The question is which of 9 crystals that contain barium has a band gap of 4.691 eV, within 0.200 eV. I calculated the band gap with HSE06 in VASP 6.6.1, one candidate at a time. For the geometries, I used structures that had already been relaxed with r2SCAN, a different method. These are the candidates, along with their mean atomic mass, which is already known:

```
candidate      structure  mean atomic mass (u)
BaZrO3            I4/mcm                  55.3
Ba2MnMoO6          Fm-3m                  52.2
Ba4Y2ScAlSe10         Cm                  88.3
BaSc2B2O7            R32                  30.1
Ba2TiSnS6           P4mm                  63.4
BaSr2Hf3O9        P4/mmm                  66.1
BaHg2AsP            P4mm                 128.9
BaCaHf2O6         P4/mmm                  63.0
BaZrHfPbO6           I-4                  71.0
```

For crystals that contain barium, earlier results suggest that those with a higher mean atomic mass mostly have a smaller band gap. That helps narrow down which candidate to try.

Ba4Y2ScAlSe10 comes first, at 2.389 eV.

That's below the target. Next is BaCaHf2O6, whose mean atomic mass is lower at 63.0 u, and it gives 5.205 eV.

A straight-line fit to the last two points suggests a mean atomic mass of about 67.6 u. That makes BaSr2Hf3O9 (66.1 u) the best remaining pick, and it comes out at 5.209 eV.

BaSr2Hf3O9 went in the opposite direction to what the mean atomic mass suggested, so the mean atomic mass is only a rough guide. Since the result is above the target, I picked a crystal with a higher mean atomic mass, BaZrHfPbO6 with 71.0 u, and got 4.565 eV.

This crystal fits 4.691 eV, which means the search is over after four runs.